# How the pressure can bring Mn2CoIr (C2/m) to a wanted lattice parameter b

This part of the report searches for the pressure that gives Mn2CoIr (C2/m) a lattice parameter b of 2.553 Å, within 0.001 Å, based on calculations with PBEsol in GPAW 26.7.0. Only the settings 0, 2.5, 5 and 7.5 GPa were available for the runs.

The search begins at 0 GPa, where the result is 2.560 Å. Physics gives a clear hint here: pressure usually shortens the lattice parameters. With the value too high, the next setting to try was 2.5 GPa, and it produced 2.553 Å. This value is sufficiently close to the target, and so no further runs were needed.